# The pressure at which ZrHfTi2O8 (Pmm2) reaches a target volume per atom

The volume per atom of ZrHfTi2O8 (Pmm2) is calculated at several values of pressure with PBEsol in Quantum ESPRESSO, until it reaches 10.19 Å³ to within 0.02 Å³. Results can only be obtained for 0, 2.5, 5 and 7.5 GPa.

The search begins at 0 GPa, which gives 10.34 Å³. At this stage the result is too high. It is known that pressure lowers the volume per atom, so the search moved to 5 GPa, which gave 10.08 Å³.

On a linear estimate from the two latest runs, the target lies near 2.9 GPa. The nearest setting is 2.5 GPa, giving 10.20 Å³. That is close enough to the target of 10.19 Å³, and the search stops after three runs.